Calculations with r2SCAN (unnamed code) are used to find the biaxial strain in the (001) plane that brings the strain normal to the plane of YH3 (Fm-3m) to -2.30 %, within 0.40 %. Calculations are available only at the following settings: -2.4, -1.2, +1.2 and +2.4 %.

The search starts at -1.2 %, giving 2.41 %. The current value is too high. Since a crystal that is stretched in a plane usually gets thinner across it, the next run uses +1.2 % and gives -2.09 %. This meets the target of -2.30 % within tolerance, and the search stops.